# Picking a crystal from crystals of space group Cm to match a set density

Here I look among 11 crystals of space group Cm for one with a density of 6.53 g/cm³ within 0.10 g/cm³, calculating each candidate in turn with PBE+D3(BJ) in GPAW 26.7.0.

Below is the mean atomic mass of every candidate, known before the search.

| candidate | mean atomic mass (u) |
|---|---|
| VSn2Se3S3 | 69.1 |
| Nb2PdSe3S3 | 69.5 |
| GeSnSb4Te8 | 121.4 |
| HfNbSn2Te8 | 127.5 |
| BiSbS3 | 85.4 |
| ReWMoS6 | 73.2 |
| ZrHf3Se7S | 101.0 |
| Ga4TeSe3 | 80.4 |
| ZrMoS4 | 52.6 |
| WMoSeS3 | 75.8 |
| SiGe5P6 | 48.1 |

Earlier results for crystals of space group Cm show that those with a higher mean atomic mass mostly have a higher density. I use this to choose the next candidate.

1. The first candidate is SiGe5P6. Its density is 4.07 g/cm³.
2. Since that falls short, I pick GeSnSb4Te8, with the higher mean atomic mass of 121.4 u. Its result is 6.54 g/cm³.

This crystal is the answer, and I need no further candidates.